**Which of the crystals of space group P-4m2 that contain selenium has the mean nearest-neighbour distance we are after?**

Which of 9 crystals of space group P-4m2 that contain selenium has a mean nearest-neighbour distance of 2.4589 Å, to within 0.0200 Å? We calculate the mean nearest-neighbour distance for one candidate at a time, using PBEsol in VASP.

Before we start, here is the mean atomic mass of each candidate, which is known in advance.

| candidate | mean atomic mass (u) |
|---|---|
| ZnCd2HgSe4 | 100.8 |
| Hg2TeSe | 151.9 |
| ZrSeO | 62.1 |
| InAgSe2 | 95.2 |
| MgZnSe2 | 61.9 |
| Zn2SeO | 56.4 |
| BeCdSe2 | 69.8 |
| Pb2TeSe | 155.2 |
| In3AgSb2Se2 | 106.7 |

We can use earlier results for crystals of space group P-4m2 that contain selenium here: those with a higher mean atomic mass mostly have a larger mean nearest-neighbour distance, so this guides the choice. We begin with Hg2TeSe, which gives a mean nearest-neighbour distance of 2.7157 Å. Since the value is too high, we look for a lower mean atomic mass. In3AgSb2Se2 has 106.7 u, and its result is 2.6983 Å. The result is above the target, so the next candidate should have a lower mean atomic mass. We choose BeCdSe2, with 69.8 u, and get 2.3565 Å. That falls short of the target, so we choose a candidate with a higher mean atomic mass, namely InAgSe2 at 95.2 u. The calculation gives 2.6027 Å. Here the search finishes, and it has not turned up the crystal we wanted. Based on our results and on the rule used to choose candidates, a mean atomic mass between 69.8 u and 95.2 u would be expected, but none of the candidates still untried has one. Of everything we computed, BeCdSe2's value of 2.3565 Å was the closest.